I search 14 crystals of three elements for a minimum direct gap of 4.03 eV, allowing 0.10 eV. One candidate at a time, I compute the minimum direct gap with PBE in GPAW 26.7.0.

Below is the mean atomic mass of every candidate, known before the search.

```
candidate,structure,mean atomic mass (u)
LuOF,R-3m,70
Ca4Al6O13,I-43m,23
NbInO4,P2_1/c,45
Lu2Se2S,P-6m2,108
NaPS3,C2/m,30
Ca3SiO5,R3m,25
ScInF6,P-3m1,34
HfSiO4,I4_1md,45
In2Ge2O7,C2/m,44
ZrTiO4,P2_1/m,34
Sn5Se2S3,Imm2,85
Be3Cd5Te8,Cm,101
InAuO3,C2/c,72
CsLaCl4,R-3m,69
```

In earlier results for crystals of three elements, the minimum direct gap is mostly smaller when the mean atomic mass is higher. This tells me which candidate to try. The first candidate is Ca3SiO5. Its minimum direct gap is 3.32 eV. Too low. I move to a lower mean atomic mass and choose Ca4Al6O13 (23 u), which gives 3.98 eV. This crystal is the answer, and I need no further candidates.